The aim of this numerical experiment is to find the biaxial strain in the (0001) plane at which the volume per atom of WSiC2 (P3m1) reaches 11.14 Å³, within 0.02 Å³, using SevenNet-l3i5 calculations in SevenNet 0.13.0. Only the settings -3.6, -2.4, -1.2 and 0 % are admissible in the runs, which means that the search proceeds over these values alone.

The first run, at 0 %, gives 11.49 Å³.

As the current result is too high and stretching a crystal usually gives it more volume, the search continues on the side this indicates, with -2.4 %. That run gives 11.23 Å³.

A linear estimate based on the two latest runs puts the target near -3.2 %. Running at -3.6 %, the nearest available setting, we obtain 11.13 Å³.

The target of 11.14 Å³ is thus met within the tolerance, which concludes the search.

The complete sequence of runs, from the first to the last, is given in the following table.

\begin{tabular}{lr}
\hline
strain (\%) & volume per atom (Å³) \\
\hline
0 & 11.49 \\
-2.4 & 11.23 \\
-3.6 & 11.13 \\
\hline
\end{tabular}